The strain normal to the plane of Na4Au2SbAs (Amm2) is to be brought to 0.58 %, within 0.10 %. The required biaxial strain in the (100) plane is found by runs with PET-OMAD-S, done in UPET. Calculations can be carried out at -1.5, -0.75, +0.75 and +1.5 %, and at no other settings.

The search is started at +0.75 %. The result is -0.57 %. -0.75 % is chosen next. The reason is that the current value is too low and a crystal that is stretched in a plane usually gets thinner across it. The run at -0.75 % gives 0.52 %. The result is close enough to 0.58 %, and the search is complete.